The question addressed here is at which biaxial strain in the (010) plane the volume per atom of VMo3S8 (Pmm2) reaches 17.14 Å³, within 0.02 Å³, and calculations with the unnamed plane-wave code at the PBE+D3(BJ) level are used to answer it. Calculations are available only at -0.5, 0, +0.5 and +1 %, so the answer has to be drawn from these settings.

The search begins at 0 %, where the result is 16.98 Å³.
The result so far was too low, and since stretching a crystal usually gives it more volume, the next run used +0.5 %, which gave 17.13 Å³.
This value is within the tolerance of the target, so no further runs were needed, and the search was complete after two runs.